Candidates: 9 crystals that contain rhodium. Target formation energy -0.810 eV/atom ± 0.040 eV/atom. One calculation per candidate, vdW-DF-C09, SIESTA 5.4.2.

Earlier calculations give the following volume per atom for the candidates.

| candidate | structure | volume per atom (Å³) |
|---|---|---|
| Pt2RhTe6 | C2/m | 24.763 |
| Al3NiRhIr | P3m1 | 13.074 |
| TiRh | CsCl type | 14.595 |
| RhW | WC type | 14.654 |
| Nb3AlRhMo3 | Pmm2 | 15.939 |
| Al3NiPtRh | P3m1 | 13.359 |
| MgRh | CsCl type | 14.866 |
| CaRh2O6 | P-31m | 12.236 |
| RhO2 | rutile | 10.366 |

Among crystals that contain rhodium, those with a larger volume per atom have mostly had a higher formation energy in earlier results, so the search uses volume per atom as a guide.

Run 1, TiRh: formation energy -0.757 eV/atom.

Above target. The next candidate, Al3NiRhIr, has a smaller volume per atom of 13.074 Å³ and returns -0.829 eV/atom.

This crystal fits. No further candidates checked.